Among 8 crystals of four elements, we look for an effective electron mass of 0.10 mₑ, allowing 0.02 mₑ. Candidates are calculated one after another with r2SCAN in VASP. Earlier calculations give the minimum direct gap of each candidate, listed below.

| candidate | structure | minimum direct gap (eV) |
|---|---|---|
| Zr2InAgO6 | I-42m | 1.7 |
| LaScZnO4 | I4mm | 1.8 |
| Al3Ga3Sb4As2 | Pmm2 | 0.7 |
| Rb2TiCu2S4 | P4_2/mcm | 2.1 |
| SrCaSn2O6 | Imm2 | 2.9 |
| Ga3InSbAs3 | Cm | 0.3 |
| Zn4Te2SeS | Pmm2 | 1.4 |
| GaBSbAs | R3m | 1.1 |

We are guided by a trend from earlier results for crystals of four elements: a larger minimum direct gap mostly comes with a larger effective electron mass.

1. The first result, for Zr2InAgO6, is 0.33 mₑ.
2. To bring the value down, the search moves to a smaller minimum direct gap and takes GaBSbAs (1.1 eV), which gives 0.30 mₑ.
3. The result is above the target. Next is Al3Ga3Sb4As2, with a smaller minimum direct gap of 0.7 eV, giving 0.13 mₑ.
4. Drawing a straight line through the latest two results gives a minimum direct gap of about 0.6 eV. We calculate Ga3InSbAs3 (0.3 eV) and obtain 0.03 mₑ.

We stop the search after four runs. Our results indicate a minimum direct gap in the range from 0.3 eV to 0.7 eV for the wanted crystal, aiming at 0.10 mₑ. None of the candidates not yet tried falls within this window. Al3Ga3Sb4As2's result, 0.13 mₑ, came closest.